The task is to identify which of 11 crystals of four elements has a formation energy of −2.15 eV/atom, within 0.08 eV/atom. The formation energy is calculated with PBE in VASP, one candidate at a time.

Values of the mean nearest-neighbour distance from earlier calculations are listed below for all candidates.

```
candidate            mean nearest-neighbour distance (Å)
LiNbMnO4 (P4_322)                                  1.942
Co2NiSiGe (P-6m2)                                  2.358
BaNa3Sr2P3 (Amm2)                                  3.032
EuCdTeS (R3m)                                      2.910
La3AgSiS7 (P6_3)                                   2.440
HfNb2Pb3O9 (P4/mmm)                                2.214
NaLi3Nb4O12 (R3)                                   1.959
Zr2CuSbO6 (P4/mmm)                                 2.213
NbV2FeO8 (C2/m)                                    1.935
Ag2Au2SeS (Amm2)                                   2.453
MgGa2N2F2 (F-43m)                                  2.001
```

In earlier results for crystals of four elements, the crystals with a larger mean nearest-neighbour distance mostly also have a higher formation energy. The search makes use of this.

1. The first calculation, for MgGa2N2F2, gives −1.13 eV/atom.
2. This is too high, so a crystal with a smaller mean nearest-neighbour distance is taken next. The choice is NbV2FeO8, with a mean nearest-neighbour distance of 1.935 Å, and it gives −2.18 eV/atom.

This result matches the target within the tolerance, so the crystal is the one being looked for. The search required two runs.